### Finding the pressure that gives Ba2CuTeSe6 (I4/m) a chosen density

For Ba2CuTeSe6 (I4/m), the density should reach 5.597 g/cm³, within 0.009 g/cm³. The pressure needed is found with PBEsol in CP2K. The choice is limited to 0, 0.5, 1 and 1.5 GPa, since runs are possible only there.

A first run at 0 GPa yields 5.472 g/cm³.
The value so far is too low. Since pressure raises the density, the next setting is 1 GPa, which gives 5.597 g/cm³.
That is close enough to 5.597 g/cm³. The search needed two runs in all.